Choice of the share of Pd replaced by Pt for a prescribed volume per atom of Pd (fcc)

Calculations with PBEsol (Quantum ESPRESSO) are used to find the share of Pd replaced by Pt that brings the volume per atom of Pd (fcc) to 14.974 Å³, within 0.020 Å³. Calculations are available only at the following settings: 0, 25, 50, 75 and 100 %.

An initial run at 25 % gives 14.649 Å³. The result is below the target. A single run does not indicate the direction, so 50 % is tested next, giving 14.729 Å³. Proceeding in the same direction to 75 % gives 14.840 Å³. The last step moved toward the target but not far enough. The next run, at 100 %, gives 14.975 Å³. This meets the target of 14.974 Å³ within tolerance, and the search stops.